Calculations with PBE+D3(BJ) in VASP tell us at which biaxial strain in the (0001) plane the density of TaVSe4 (P-6m2) equals 7.81 g/cm³ within 0.02 g/cm³. The available runs use -3, -2, -1 and 0 %, and nothing lies in between.

A first run at 0 % returns 7.44 g/cm³. The current result is too low. Since stretching a crystal usually lowers its density, the next run moves to −2 %, which gives 7.67 g/cm³. From a straight line through the last two points, the target lies at about −3.2 %. The nearest setting, −3 %, gives 7.80 g/cm³. The result falls within the tolerance, which completes the search.

We now gather the runs described so far into one table, keeping the order in which they are carried out.

| strain (%) | density (g/cm³) |
|---|---|
| 0 | 7.44 |
| −2 | 7.67 |
| −3 | 7.80 |